Our task is to locate the biaxial strain in the (001) plane that brings the density of TiO2 (I4_1/amd) to 3.879 g/cm³, within 0.006 g/cm³, by means of PBEsol calculations in the unnamed plane-wave code. Runs may be carried out at -3, -1.5, 0, +1.5 and +3 %, and at no other settings.

At 0 %, the initial run gives 3.908 g/cm³. We know from physics that stretching a crystal usually lowers its density. With the present value too high, the appropriate next setting is +3 %, and the calculation there gives 3.834 g/cm³. A linear estimate from the last two results places the target near +1.2 %. We therefore run at +1.5 %, the nearest setting available, and obtain 3.876 g/cm³. The result therefore meets the target within the tolerance. In total, three runs were needed.